## Crystals that contain boron: screening for a given minimum optical phonon frequency

Among 11 crystals that contain boron, I wanted one with a minimum optical phonon frequency of 72 cm⁻¹, to within 6 cm⁻¹. The minimum optical phonon frequency was calculated with r2SCAN in the unnamed plane-wave code for one candidate at a time. Earlier calculations already give the bulk modulus for all candidates. Here they are:

```
candidate  structure  bulk modulus (GPa)
NiB             Cmcm                 277
Mg2Ni3B         R-3m                 152
AlBP2          P-4m2                 117
In3BAs2P2        R3m                  70
InBSbP           R3m                  77
WMoB            P3m1                 284
GaBP2            R3m                 113
B2PN            P3m1                 224
YB6            Pm-3m                 179
YAg2B2C       I4/mmm                 138
Ti2AlB      P6_3/mmc                 117
```

The choice follows a trend seen earlier among crystals that contain boron, where a higher bulk modulus mostly goes with a higher minimum optical phonon frequency.

For YB6, the first one I calculated, the minimum optical phonon frequency is 118 cm⁻¹. Too high. I moved to AlBP2, whose bulk modulus is lower at 117 GPa, and got 203 cm⁻¹. For AlBP2 the value went the wrong way despite its bulk modulus. The rule of thumb does not hold every time, and I carried on. Since the result is above the target, I picked In3BAs2P2, with a lower bulk modulus of 70 GPa. Its result is 38 cm⁻¹. Linear estimate: bulk modulus of about 80 GPa. Nearest candidate left: InBSbP (77 GPa), result 68 cm⁻¹. That matches the target of 72 cm⁻¹ within the tolerance, so this crystal is the one, found after four runs.